The aim is to find the share of O replaced by Se at which the lattice parameter a of Ta2O5 (Cmmm) reaches 3.778 Å, to within 0.003 Å. Calculations with HSE06 in the unnamed code are used for this. Runs can be performed only at 0, 2, 3.33 and 5 %.

The first run, at 2 %, gives 3.822 Å. Too high, but a single run cannot show which way to go. A second run at 5 % gives 3.779 Å. That is close enough to 3.778 Å, and the search finishes here.